We want to find, among 10 crystals that contain selenium, one with a density of 10.542 g/cm³, give or take 0.200 g/cm³. I calculate the density with LAK in VASP 6.6.1 for one candidate after the other. We already know the mean atomic mass of all the candidates. They are listed here:

```
candidate                   mean atomic mass (u)
IrSbSe (P2_13)                               131
OsSe2 (Pa-3)                                 116
Sr2SeS (P4/mmm)                               72
CdHg2Se3 (Cmc2_1)                            125
SnSe (rock salt)                              99
PtSe (rock salt)                             137
SrSnSe3 (cubic perovskite)                    89
ZnInAsSe (R3m)                                84
Bi2SeO2 (I4/mmm)                             106
ZnCd3Se2S2 (P3m1)                             78
```

Earlier results for crystals that contain selenium show that those with a higher mean atomic mass mostly have a higher density, so I used that to guide the choice.

Starting with Bi2SeO2, the result was 8.984 g/cm³.

That is too low, so the next candidate has a higher mean atomic mass: OsSe2, with 116 u. It gave 10.478 g/cm³.

That matches the target of 10.542 g/cm³ within the tolerance, so this is the crystal I was looking for. It took two runs to find it.